The share of Ga replaced by Al at which the lattice parameter a of ZnGa4CdO8 (F-43m) reaches 8.438 Å, within 0.010 Å, is sought. It is determined by calculations with PBEsol in Quantum ESPRESSO 7.5. Calculations are available only at the settings 0, 25, 50, 75 and 100 %.

At 0 %, a value of 8.494 Å is obtained. The first run was made at an extreme of the available settings, and the value obtained was too high. Only the settings on one side therefore remain, and 50 % is taken next. It gives 8.373 Å. A linear estimate from the last two results places the target near 23 %. The closest setting available is 25 %, which yields 8.433 Å. The tolerance is met, and no further runs are needed. In all, three runs were made.